At which biaxial strain in the (0001) plane does the volume per atom of AlInO3 (R32) come to 10.688 Å³, within 0.009 Å³? Calculations with PBEsol in Quantum ESPRESSO are used to answer this. The available settings are limited to -0.5, 0, +0.5 and +1 %.

The first run, at 0 %, gives 10.560 Å³. The next run uses +1 % and gives 10.687 Å³. It was chosen because the value so far is too low and stretching a crystal usually gives it more volume. This meets the target within the tolerance. The search ends after two runs.